For TaNbAl2O8 (Pnc2), the question is which biaxial strain in the (100) plane brings the volume per atom to 10.20 Å³, within 0.01 Å³. This is answered by calculations with PBEsol in VASP. Runs are limited to -0.75, 0, +0.75 and +1.5 %, and no intermediate settings are available.

Starting at 0 %, we obtain 10.03 Å³. So far the value is too low. It is known that stretching a crystal usually gives it more volume. The search therefore moves to +0.75 %, which gives 10.11 Å³. A linear estimate from the last two results places the target near +1.59 %. We therefore run at +1.5 %, the closest available setting, and obtain 10.20 Å³. This agrees with the target of 10.20 Å³ within the tolerance, and the search ends after three runs.